# Finding the biaxial strain in the (110) plane that gives PrNi2B2C (I4/mmm) the wanted mean nearest-neighbour distance

We look for the biaxial strain in the (110) plane at which PrNi2B2C (I4/mmm) has a mean nearest-neighbour distance of 1.865 Å, within 0.001 Å, and run PBEsol calculations in VASP 6.6.1 to find it. We pick the answer from -1.2, 0, +1.2 and +2.4 %, because those are the only settings we can run.

Starting at +2.4 %, we obtain 1.869 Å. So far the result is too high. We know that stretching a crystal usually moves its atoms apart, so the next run uses 0 % and gives 1.860 Å.

A straight line through the last two points meets the target at roughly +1.3 %. At +1.2 %, the nearest setting, we get 1.865 Å. This meets the target of 1.865 Å within the tolerance, which ends the search after three runs.